Which of 11 crystals with the hcp structure has a Fermi velocity of 10.49 ×10⁵ m/s, within 0.30 ×10⁵ m/s? The Fermi velocity is calculated with PBE in ABINIT 10.8.3, one candidate at a time. For each candidate, the volume per atom is already known from previous calculations:

<table>
<tr><th>candidate</th><th>volume per atom (Å³)</th></tr>
<tr><td>Tl</td><td>31.4</td></tr>
<tr><td>Ta</td><td>18.7</td></tr>
<tr><td>Li</td><td>20.2</td></tr>
<tr><td>Al</td><td>16.6</td></tr>
<tr><td>Ni</td><td>11.0</td></tr>
<tr><td>Zr</td><td>23.4</td></tr>
<tr><td>Tc</td><td>14.4</td></tr>
<tr><td>Mo</td><td>16.1</td></tr>
<tr><td>Sb</td><td>30.2</td></tr>
<tr><td>Co</td><td>10.9</td></tr>
<tr><td>Cs</td><td>117.9</td></tr>
</table>

For crystals with the hcp structure, previous results suggest a simple guide: where the volume per atom is larger, the Fermi velocity is mostly higher as well. The candidates are picked with this in mind.

We begin with Sb. Its Fermi velocity comes out as 10.08 ×10⁵ m/s.

Because this is too low, we try Tl, which has a larger volume per atom (31.4 Å³), and obtain 10.54 ×10⁵ m/s.

This crystal meets the target of 10.49 ×10⁵ m/s, and the search stops after two runs.